**Finding a crystal with a set electron affinity among films with (11-20) faces**

Which of 9 films with (11-20) faces had an electron affinity of 4.495 eV, within 0.070 eV? We calculated one candidate after another with rSCAN in VASP. Structural relaxation had been done separately, with PBEsol.

Each candidate's band gap, taken from earlier calculations, is given in the table.

| candidate | crystal structure | film | band gap (eV) |
|---|---|---|---|
| Cd2HgSeS2(11-20) | P3m1 | 8.4 Å | 1.6 |
| SiPbC2(11-20) | R3m | 10.2 Å | 0.5 |
| Ge2SnSe3(11-20) | P3m1 | 8.0 Å | 0.9 |
| AlGaSbAs(11-20) | R3m | 6.3 Å | 0.2 |
| B2SbAs(11-20) | R3m | 7.1 Å | 0.5 |
| Mg4TeS3(11-20) | P3m1 | 10.4 Å | 2.9 |
| RbKCl2(11-20) | R-3m | 11.3 Å | 5.0 |
| GaInN2(11-20) | – | 8 Å, In at the surface | 1.0 |
| ZnHgSeS(11-20) | P3m1 | 6.1 Å | 1.9 |

The choice was guided by earlier results for films with (11-20) faces: a larger band gap mostly went with a smaller electron affinity.

1. First, ZnHgSeS(11-20) was calculated and gave 4.254 eV.
2. To bring the value up, we picked Cd2HgSeS2(11-20), with a smaller band gap of 1.6 eV, and obtained 4.454 eV.

With this result the crystal was identified, and the search was complete.